## Going through crystals that contain antimony to hit a chosen maximum zone-centre phonon frequency without LO shift

Which of these 13 crystals that contain antimony has a maximum zone-centre phonon frequency without LO shift of 317 cm⁻¹, within 10 cm⁻¹? We find out by calculating maximum zone-centre phonon frequency without LO shift for one candidate after another with LDA in GPAW 26.7.0. Earlier calculations give us the bulk modulus for each candidate, listed here:

| candidate | bulk modulus (GPa) |
|---|---|
| AlGa2SbP2 (I-4m2) | 77.58 |
| InBSb2 (P-4m2) | 68.00 |
| Al2SbAs (R3m) | 64.28 |
| Al3SbAs2 (P3m1) | 67.77 |
| In4SbAs2P (P-42m) | 58.91 |
| In4SbP3 (P-43m) | 61.99 |
| Al6SbAs5 (P3m1) | 71.74 |
| GaIn2SbAs2 (I-4m2) | 59.21 |
| GaB2SbAs2 (I-4m2) | 105.21 |
| BaCa2Sb2 (P-3m1) | 35.21 |
| Ga3InSb4 (P-4m2) | 52.88 |
| In3SbP2 (P3m1) | 61.14 |
| In3Sb2P (Imm2) | 53.55 |

So to pick the next candidate, we lean on what earlier results show for crystals that contain antimony: those with a higher bulk modulus mostly have a higher maximum zone-centre phonon frequency without LO shift.

1. Our first calculation is for Ga3InSb4, and it gives 222 cm⁻¹.
2. Since the result is below the target, we pick Al2SbAs with its higher bulk modulus of 64.28 GPa. That gives 360 cm⁻¹.
3. From a straight line through the last two results, the target sits at about 60.73 GPa in bulk modulus. Nearest of the remaining candidates is In3SbP2 (61.14 GPa), which gives 322 cm⁻¹.

That matches the target of 317 cm⁻¹ within the tolerance, so this crystal is the one we wanted.